**The mean nearest-neighbour distance of AlGaIn6N8 (P3m1) as a function of biaxial strain in the (0001) plane**

At what biaxial strain in the (0001) plane is the mean nearest-neighbour distance of AlGaIn6N8 (P3m1) equal to 2.0194 Å, within 0.0010 Å? We settle this with PET-OMat-S calculations in UPET 0.3.1. Only the settings -1.2, 0, +1.2 and +2.4 % can actually be computed here.

We start at 0 % and get 2.0281 Å. So far the result is too high. We know that stretching a crystal usually moves its atoms apart. That points us to −1.2 %, and this run gives 2.0191 Å. This is within the tolerance, and no further runs are needed. If we interpolate between the runs, the value hits 2.0194 Å exactly at roughly −1.16 %.